Screening films that contain cadmium for a target band gap

The question addressed is which of 11 films that contain cadmium reaches a band gap of 1.10 eV, within 0.08 eV. The band gap is obtained candidate by candidate from PBEsol calculations in VASP. For each candidate, the mean nearest-neighbour distance is available from earlier calculations. The values are as follows.

```
candidate         crystal structure    film  mean nearest-neighbour distance (Å)
Al5Cd2(100)                  I4/mmm   7.4 Å                               2.8068
LiCdAg2(110)                Heusler   4.6 Å                               2.8020
CdSiN2(11-20)                   R3m   9.4 Å                               1.8201
Cd3Se2S(11-20)                P-3m1   5.9 Å                               2.7135
Zn2CdO3(010)                   Imm2  15.0 Å                               1.9775
Al2CdSnSb4(010)                  Cm   6.7 Å                               2.6982
ZnCdO2(010)                  Pmc2_1   6.0 Å                               1.9638
Zn4CdSe4S(100)                 Imm2   6.0 Å                               2.3734
Ga4CdSb4S(11-20)                R3m   8.6 Å                               2.5527
Cd2HgTeS2(11-20)               P3m1   8.6 Å                               2.5305
V2CdO6(010)                    C2/m   5.4 Å                               1.7416
```

The choice of candidates is guided by earlier results for films that contain cadmium, in which a larger mean nearest-neighbour distance mostly accompanies a smaller band gap.

The search begins with Ga4CdSb4S(11-20), which gives 0.82 eV. As the result falls short of the target, the next candidate should have a smaller mean nearest-neighbour distance. Zn4CdSe4S(100), at 2.3734 Å, is chosen and yields 1.89 eV. The last two results, joined by a straight line, point to a mean nearest-neighbour distance of about 2.5058 Å. Calculation for the nearest remaining candidate, Cd2HgTeS2(11-20) with 2.5305 Å, returns 1.14 eV. This result matches the target within the tolerance, so the crystal is the one being looked for. The search required three runs.